Calculations with PBE in GPAW were performed for one candidate at a time, in order to identify among 10 crystals that contain potassium one whose minimum direct gap is 0.684 eV, within 0.100 eV. The candidates are listed below together with their known mean atomic mass.

| candidate | mean atomic mass (u) |
|---|---|
| K2SnI6 (P4/mnc) | 106.48 |
| K3GaSe3 (P2_1/c) | 60.56 |
| KNbSe3 (R3m) | 73.78 |
| KAlF4 (I-4m2) | 23.68 |
| KHf2AlO6 (Amm2) | 51.91 |
| KAgGeS3 (P2_1) | 52.63 |
| KCu7O4 (C2/m) | 45.66 |
| KCuHgI4 (P222) | 115.83 |
| K2SnBr6 (P2_1/c) | 75.15 |
| KLaZr2O6 (Fm-3m) | 45.64 |

Earlier results for crystals that contain potassium show that those with a higher mean atomic mass mostly have a smaller minimum direct gap. This relation was used to guide the choice of candidates.

1. The first candidate is K2SnBr6, whose minimum direct gap was calculated as 1.812 eV.
2. Too high a result led to the choice of a crystal with a higher mean atomic mass, namely K2SnI6 (106.48 u), which yielded 0.663 eV.

The result matches the target of 0.684 eV, and the search among the crystals was ended.